## Crystals of four elements: selection by volume per atom

The search covers 8 crystals of four elements, with the goal of a volume per atom of 10.672 Å³ to within 0.600 Å³. Candidates are calculated one by one with LAK as implemented in VASP.

The following table gives the known mean atomic mass of every candidate.

```
candidate           mean atomic mass (u)
Sr2CaSbN (P4/mmm)                   70.2
Ba2TiSnO6 (Fm-3m)                   53.7
TaWSi2Ge2 (Cmmm)                    94.4
Li2GeTeO6 (R3)                      31.0
BaAl2SnO6 (P4/mmm)                  40.6
HfTa2NbC4 (R3m)                     85.2
Hf3Fe6Sn2C (P-3m1)                  93.3
CdHg3SeS3 (Amm2)                   111.2
```

Earlier results for crystals of four elements indicate that the mean atomic mass and the volume per atom mostly rise together. Candidates with a higher mean atomic mass are therefore expected to have a larger volume per atom. The search begins with Hf3Fe6Sn2C, and the calculation gives 14.042 Å³. The result lies above the target, so the search turns to HfTa2NbC4, whose mean atomic mass of 85.2 u is lower. Its calculated value is 11.669 Å³. The value exceeds the target. The next choice is Ba2TiSnO6, which has a lower mean atomic mass of 53.7 u, and the calculation gives 13.775 Å³. Contrary to the rule of thumb, Ba2TiSnO6 gives a value further from the target. This shows that the mean atomic mass does not decide the outcome alone, and the search goes on. Since the result is above the target, a crystal with a lower mean atomic mass is chosen next. This is BaAl2SnO6, whose mean atomic mass is 40.6 u, and its result is 10.882 Å³. This crystal meets the target of 10.672 Å³ within the tolerance, and the search ends after four runs.